To find which of 9 crystals of space group Pm that contain germanium has a density of states near the Fermi level of 0.238 states/eV per atom, within 0.010 states/eV per atom, we run revTPSS calculations in VASP on one candidate at a time. The crystal structures were relaxed beforehand with another method, PBEsol.

This table lists the known mean atomic mass of each candidate.

| candidate | mean atomic mass (u) |
|---|---|
| CoPd3SiGe3 | 78.0 |
| CoNi3SiGe3 | 60.1 |
| Co3Pd3Si2Ge | 69.4 |
| Pt4Si3Ge | 117.2 |
| CoPt3SiGe3 | 111.3 |
| TiPt3Si3Ge | 98.7 |
| VNi2Pd3SiGe2 | 73.4 |
| Pt3IrSi2Ge2 | 122.4 |
| Co2NiPdGe4 | 71.7 |

Among crystals of space group Pm that contain germanium, a higher mean atomic mass mostly goes with a lower density of states near the Fermi level, according to earlier results. This helps us choose.

First comes CoNi3SiGe3: 0.289 states/eV per atom. This lies above the target. A crystal with a higher mean atomic mass comes next, namely Co3Pd3Si2Ge (69.4 u), and the result is 0.663 states/eV per atom. The rule of thumb fails for Co3Pd3Si2Ge: its result moved away from the target. The mean atomic mass is not the whole story, so we go on. Since the value is too high, the next candidate has a higher mean atomic mass: Pt3IrSi2Ge2 with 122.4 u, giving 0.244 states/eV per atom. That matches 0.238 states/eV per atom closely enough, and we have found our crystal.